Among 11 crystals that contain sulfur, which one has a band gap of 2.72 eV, within 0.10 eV? PBE0@PBE calculations in GPAW 26.7.0 are run for one candidate at a time. The crystal structures come from an earlier relaxation with PBE.

The table lists the mean atomic mass of all candidates, known beforehand.

| candidate | structure | mean atomic mass (u) |
|---|---|---|
| Zn3CdSeS3 | Cm | 60 |
| MgCdS2 | R-3m | 50 |
| MgHgS2 | P3m1 | 72 |
| AgReS4 | Fd-3m | 70 |
| Pb6Te2SeS3 | P2/m | 139 |
| Cd3Se2S | Cmc2_1 | 88 |
| BeCd2SeS2 | P3m1 | 63 |
| Ba2SO5 | C2/m | 48 |
| Mg2SO | P4/mmm | 24 |
| Pb5SeS4 | C2/m | 124 |
| Mg2Zn2TeS3 | Amm2 | 50 |

For crystals that contain sulfur, earlier results indicate that the band gap is mostly smaller where the mean atomic mass is higher. The search uses this to decide which candidate to try.

Starting with Pb5SeS4 gives a band gap of 1.44 eV.

Too low. Next is a crystal with a lower mean atomic mass, Cd3Se2S at 88 u. Result: 2.13 eV.

A straight line through the last two points meets the target near a mean atomic mass of 57 u. Among those left, Zn3CdSeS3 is nearest with 60 u. Its result is 3.19 eV.

By a straight line through the two latest results, the target lies near a mean atomic mass of 72 u. MgHgS2 is closest among the rest, at 72 u, and gives 2.36 eV.

A straight line through the last two results puts the target at a mean atomic mass of about 67 u. Of the candidates left, AgReS4 comes nearest, with 70 u. It gives 2.69 eV.

This is the one that was looked for, with the target of 2.72 eV met.